Biaxial strain in the (001) plane required for a given density of AlCl3 (C2/m)

This memo describes a search for the biaxial strain in the (001) plane at which AlCl3 (C2/m) has a density of 2.48 g/cm³, with a tolerance of 0.01 g/cm³. The calculations use PBE+D3(BJ) in Quantum ESPRESSO. Only the following settings can be evaluated: -2, -1, 0, +1 and +2 %.

The search begins at −1 %, which gives 2.53 g/cm³. With the result too high, the next setting is chosen on the side indicated by physics: stretching a crystal usually lowers its density. The run at +1 % returns 2.45 g/cm³. A linear estimate from the last two runs places the target near +0.3 %. The run is therefore made at 0 %, the closest available setting, and gives 2.49 g/cm³. This is within the tolerance of the target, and the search ends.

A summary of the runs, arranged in the order in which they were made, is given in the following table.

| strain (%) | density (g/cm³) |
|---|---|
| −1 | 2.53 |
| 1 | 2.45 |
| 0 | 2.49 |